# Searching films with (010) faces for a given electron affinity

Which of 10 films with (010) faces has an electron affinity of 3.3 eV, within 0.1 eV? Candidates are calculated one at a time, using HSEsol in VASP 6.6.1. The structures were relaxed beforehand with PBEsol.

Earlier calculations supply the band gap for each candidate. The table below gives them.

| candidate | crystal structure | film | band gap (eV) |
|---|---|---|---|
| HfTiO4(010) | P2_12_12 | 5.1 Å | 4.59 |
| InTe(010) | C2/m | 8.8 Å | 1.00 |
| GaIn3N4(010) | Cm | 8.6 Å | 1.48 |
| Si3GeC2(010) | Cc | 15.1 Å | 0.31 |
| ScInCu2O4(010) | C2/m | 6.5 Å | 2.09 |
| Si5Ge(010) | Imm2 | 11.6 Å, H-capped | 1.51 |
| TiSiO4(010) | Cmmm | 9.5 Å | 1.94 |
| GaIn2As3(010) | Cc | 19.0 Å | 1.10 |
| AlGa2SbAs2(010) | Imm2 | 4.1 Å | 1.79 |
| Sc2GeTe2Se2(010) | Imm2 | 8.5 Å | 1.27 |

The choice is guided by earlier results for films with (010) faces. There, a larger band gap usually means a smaller electron affinity.

The opening candidate, InTe(010), yields 4.4 eV. The result is too high. Next is ScInCu2O4(010), with a larger band gap (2.09 eV). It gives 3.3 eV. This crystal meets the target of 3.3 eV. The search stops.